Among 9 films that contain tellurium, which one reaches an electron affinity of 4.083 eV within 0.040 eV? PBE calculations in GPAW test one candidate at a time. The crystal structures were relaxed with PBEsol beforehand. The following table lists the band gap for every candidate, taken from earlier calculations.

| candidate | crystal structure | film | band gap (eV) |
|---|---|---|---|
| MgZn2Te3(11-20) | P3m1 | 6.5 Å | 1.8 |
| Mg4TeSeS2(11-20) | P3m1 | 4.2 Å | 3.2 |
| Mg2Zn2Te3S(010) | Cm | 8.5 Å | 2.3 |
| Hg2TeSe(11-20) | R3m | 9.0 Å | 0.6 |
| BeTe(110) | zinc blende | 11.9 Å | 1.7 |
| In2TeC(11-20) | R3m | 7.9 Å | 0.7 |
| Zn2TeS(11-20) | R3m | 4.0 Å | 2.9 |
| NaInTe2(101) | I4/mcm | 5.4 Å | 1.2 |
| ZnTe(110) | zinc blende | 6.4 Å | 1.6 |

Earlier results for films that contain tellurium show that those with a larger band gap mostly have a smaller electron affinity. This guides the choice among the candidates.

1. The calculation for NaInTe2(101) comes first and yields 3.024 eV.
2. The result is too low. A crystal with a smaller band gap follows, Hg2TeSe(11-20) at 0.6 eV, and gives 4.418 eV.
3. Drawing a straight line through the last two results gives a band gap of about 0.7 eV. In2TeC(11-20), with 0.7 eV, lies nearest and yields 3.972 eV.

After three runs, no crystal has been found. The results and the guiding rule place the band gap of the wanted crystal between 0.6 eV and 0.7 eV. None of the remaining candidates has a band gap in this interval. The nearest value, 3.972 eV, belongs to In2TeC(11-20).